Pressure and the lattice parameter c of LiCuCl2 (R-3m): locating a target value

The task is to find the pressure at which LiCuCl2 (R-3m) has a lattice parameter c of 17.03 Å. A deviation of 0.05 Å is allowed. Each run is a calculation with r2SCAN, done in the unnamed code. The allowed settings are 0, 3, 6, 9 and 12 GPa. We cannot run a calculation at any other setting.

The first run is at 3 GPa. It gives 17.17 Å. We have a value that is too high. It is known that pressure usually shortens the lattice parameters. This points to 6 GPa as the next setting. That run gives 16.91 Å. The search ends without a match. The results for 3 GPa and 6 GPa lie on either side of 17.03 Å. Both miss the tolerance. We report 6 GPa, which comes closest with 16.91 Å. Drawing a straight line between the two results gives about 4.6 GPa for the target.